## A search of crystals that contain scandium for a given maximum zone-centre phonon frequency without LO shift

Which of 11 crystals that contain scandium has a maximum zone-centre phonon frequency without LO shift of 638.44 cm⁻¹, within 20.00 cm⁻¹? To find out, the maximum zone-centre phonon frequency without LO shift was calculated for one candidate after another with PET-OMAD-S in UPET. The mean atomic mass was already available for all the candidates and is listed below.

| candidate | structure | mean atomic mass (u) |
|---|---|---|
| ScAlN2 | P3m1 | 25.0 |
| ScAl2B5P8 | Cm | 25.0 |
| Sc5PN4 | C2/m | 31.2 |
| Y2Sc2AlN5 | C2/m | 36.5 |
| YSc2Ga3N6 | P3m1 | 39.3 |
| NaScS2 | R-3m | 33.0 |
| Sc2CuSiN4 | P-6m2 | 29.7 |
| Sc5InN6 | Cm | 35.3 |
| ScCuTe2 | R-3m | 90.9 |
| ScGaPd2 | Heusler | 81.9 |
| ScCo2Si2 | I4/mmm | 43.8 |

The choice of candidates was guided by earlier results for crystals that contain scandium, in which a higher mean atomic mass is mostly accompanied by a lower maximum zone-centre phonon frequency without LO shift. First, ScAlN2 was calculated, and the result is 665.83 cm⁻¹. The value is above the target, so the next candidate has a higher mean atomic mass. This is Sc2CuSiN4 (29.7 u), which gives 641.72 cm⁻¹. The result is within the tolerance of the target, which means this is the crystal being looked for. The search took two runs.